Finding the share of Mg replaced by Ba at which MgO (rock salt) reaches a target Young's modulus

For MgO (rock salt), where does the Young's modulus hit 154 GPa, to within 10 GPa, as we vary the share of Mg replaced by Ba? We find out with PBEsol in VASP. What we have to work with is a fixed set of settings, namely 0, 25, 50, 75 and 100 %.

The first run is at 0 %, and it comes out at 303 GPa. The first run lay at the limit of the available settings, and its value is too high. Of the settings left, 50 % is taken next. The result is 126 GPa. With the target bracketed by 0 % and 50 %, 25 % is the natural next setting. It gives 157 GPa. At 25 % the result is 157 GPa, close enough to 154 GPa, and the search ends after three runs. Interpolated between the runs, the setting for exactly 154 GPa would be about 27.4 %.